Among 9 crystals that contain fluorine, we seek one whose band gap is 1.746 eV, within 0.200 eV. Calculations with r2SCAN in GPAW check the candidates one at a time. Before these calculations, the structures had been relaxed with LDA.

Here are the candidates with their mean atomic mass, which is already known.

```
candidate  structure  mean atomic mass (u)
CsHF2         I4/mcm                  43.0
BaCuSeF       P4/nmm                  74.7
BaLiTeF       P4/nmm                  72.7
BaAgTeF       P4/nmm                  97.9
CsKH2F4         I422                  31.3
BaCuTeF       P4/nmm                  86.9
RbLaF4          R-3m                  50.1
BaCuSF        P4/nmm                  63.0
NaYF4           R-3m                  31.3
```

The choice follows a trend seen in earlier results for crystals that contain fluorine. In these crystals, the band gap mostly falls as the mean atomic mass rises. A higher mean atomic mass usually means a smaller band gap.

1. For NaYF4, the first candidate, the band gap is 7.886 eV.
2. The result is above the target. We turn to a crystal with a higher mean atomic mass: BaCuSeF, at 74.7 u. Its result is 1.675 eV.

This crystal is the one that was sought, and the search stops.